**K5AgS3 (P-62m): setting in-plane stress by biaxial strain in the (0001) plane**

K5AgS3 (P-62m): the biaxial strain in the (0001) plane that gives an in-plane stress of 0.73 GPa within 0.20 GPa is sought. Each run uses MACE-MPA-0 in MACE 0.3.16. We can compute at -3, -1.5, +1.5 and +3 %, and at no setting in between.

The first calculation, at +3 %, returns 1.33 GPa.
Current result: too high. Because more stretching needs more tensile stress, -1.5 % is the setting to try next. The run gives -0.97 GPa.
The last two runs put the target at about +1.8 % on a straight line. The closest setting, +1.5 %, gives 0.79 GPa.
That meets the target of 0.73 GPa within tolerance. Search closed after three runs.

Runs so far, in the order they were carried out:

```
strain (%),in-plane stress (GPa)
3,1.33
-1.5,-0.97
1.5,0.79
```